**A crystal with a target density of states near the Fermi level among crystals that contain cadmium**

This section asks which of 11 crystals that contain cadmium reaches a density of states near the Fermi level of 0.303 states/eV per atom, to within 0.009 states/eV per atom. Candidates are calculated one by one with r2SCAN in VASP 6.6.1. The geometries used here come from an earlier relaxation with r2SCAN+rVV10.

The candidates and their known mean atomic masses are listed below.

| candidate | structure | mean atomic mass (u) |
|---|---|---|
| CdPbSe2 | P-6m2 | 119 |
| CdSnTeSe | Pm | 109 |
| CdPbSe2 | P4mm | 119 |
| CdGeSe2 | P4mm | 86 |
| Cd3Te2Se | P-3m1 | 112 |
| Cd2TeSe | P4/nmm | 108 |
| MgCdO2 | P4/nmm | 42 |
| CdSnSe2 | P4mm | 97 |
| CdSnSe2 | P-6m2 | 97 |
| ZnCdO2 | P4/mmm | 52 |
| Cd3GeO4 | Cm | 59 |

Earlier results for crystals that contain cadmium point to a relation between mean atomic mass and density of states near the Fermi level. A higher mean atomic mass mostly comes with a higher density of states near the Fermi level. The search is guided by this relation. Beginning with CdSnTeSe, the calculated density of states near the Fermi level is 0.162 states/eV per atom. A result that is too low calls for a higher mean atomic mass. The candidate CdPbSe2 (P-6m2) has 119 u. It yields 0.306 states/eV per atom. This crystal is therefore the one that was sought.